Searching among gold-doped crystals that contain silver for a set value of substitution energy

The question is which of 12 gold-doped crystals that contain silver has a substitution energy of -0.4 eV, within 0.1 eV. The substitution energy is calculated one candidate at a time with MACE-MPA-0 in MACE 0.3.16.

The table below gives the distance to the site's neighbours of each candidate, taken from earlier calculations.

| candidate | crystal structure | defect | mean distance to neighbours (Å) |
|---|---|---|---|
| AgPd2Sn | P4/mmm | Au-doped, cell of 32 atoms | 2.90 |
| Ag | fcc | Au-doped, cell of 27 atoms | 2.94 |
| Al4Ag3 | I4/mmm | Au-doped, cell of 35 atoms | 2.94 |
| Ca3Ag3SbAs2 | P-62m | Au-doped, cell of 54 atoms | 3.19 |
| Ag3Pt | Cu3Au type | Au-doped, cell of 32 atoms | 2.92 |
| ZnCuAgSnTe4 | I-4 | Au-doped, cell of 40 atoms | 2.75 |
| LaAgPbSb | P4/nmm | Au-doped, cell of 32 atoms | 3.24 |
| In2Ag | I4/mcm | Au-doped, cell of 24 atoms | 2.97 |
| TaAlNiAg | F-43m | Au-doped, cell of 32 atoms | 2.81 |
| AlAg | P3m1 | Au-doped, cell of 32 atoms | 2.95 |
| Zr2Ag | I4/mmm | Au-doped, cell of 27 atoms | 3.11 |
| ScAg | CsCl type | Au-doped, cell of 32 atoms | 2.95 |

Earlier results indicate a rule for gold-doped crystals that contain silver. Those with a larger distance to the site's neighbours mostly show a lower substitution energy. The search relies on this rule. First, Au-doped Ag3Pt is calculated. The result is -0.2 eV. The result exceeds the target. So we choose Au-doped In2Ag, whose distance to the site's neighbours is larger at 2.97 Å. Its result is -0.4 eV. This is the crystal that was looked for. No further candidates need to be checked.